The goal is a minimum direct gap of 1.066 eV, within 0.004 eV, for CdS (wurtzite). The setting to adjust is the biaxial strain in the (0001) plane, and each run uses PW91 in FLEUR. Before these calculations, the structures had been relaxed with another method, PBE. The settings that can be run are 0, +1, +2 and +3 %, and nothing in between.

Starting at +3 %, the result is 0.952 eV.

Since the starting setting was an extreme one and its result came out too low, the search can only move in one direction. Trying +2 % gives 1.000 eV.

From a linear estimate based on the last two runs, the target lies near +0.6 %. The closest setting we can use is +1 %, giving 1.053 eV.

Continuing in the same direction, a run at 0 % yields 1.073 eV.

No setting meets the tolerance. The target of 1.066 eV lies between the results for 0 % and +1 %, two neighbouring settings, but neither is close enough. The closer one is 0 %, with 1.073 eV. A straight line between the two results reaches 1.066 eV at about +0.3 %.